InS (single layer): finding the biaxial strain in its plane that gives a chosen minimum direct gap

We seek the biaxial strain in its plane at which the minimum direct gap of InS (single layer) comes to 2.164 eV, within 0.030 eV. Each run is a calculation with MS2 in VASP. A separate relaxation with PBEsol supplied the crystal structures. Calculations can be run only at the settings -1.5, -0.75, 0, +0.75 and +1.5 %.

We begin at -0.75 %. The result is 2.556 eV. This is too high. One run does not show which way to go, so a second run follows at 0 %. It gives 2.418 eV. The last two runs define a straight line. It meets the target at roughly +1.38 %, so the next run is at +1.5 %. The value is 2.144 eV. The result falls within the tolerance around the target. The search is complete after three runs.